The task is to find, among 16 crystals of space group Cmmm, one with a density of states near the Fermi level of 0.477 states/eV per atom to within 0.040 states/eV per atom. Candidates are calculated one by one with PBE in Elk 10.4.9. The following table gives the known mean atomic mass of every candidate.

```
candidate  mean atomic mass (u)
TaMo                     138.45
AgW                      145.86
Al3Ag                     47.20
V3Mn                      51.94
TiTa                     114.41
HfSi                     103.29
TiW                      115.85
TaAg                     144.41
TaW                      182.39
ZrSi                      59.65
Al3Cu                     36.12
AlIn                      70.90
VSi                       39.51
Al3Ni                     34.91
TiRe                     117.04
AgMo                     101.91
```

Within crystals of space group Cmmm, earlier work shows that a higher density of states near the Fermi level is mostly found together with a higher mean atomic mass, and candidates are chosen accordingly.

The first candidate is TiW, with a density of states near the Fermi level of 1.399 states/eV per atom.

The value lies above the target, so Al3Cu, whose mean atomic mass of 36.12 u is lower, is calculated next, giving 0.352 states/eV per atom.

Linear estimation from the last two results points to a mean atomic mass near 45.64 u. Al3Ag, whose mean atomic mass is 47.20 u, is the closest left, and it gives 0.359 states/eV per atom.

With the result below the target, ZrSi follows, having a mean atomic mass of 59.65 u, which is higher. Its result is 0.475 states/eV per atom.

With the target of 0.477 states/eV per atom met within the tolerance, the search ends here, after four runs, with this crystal.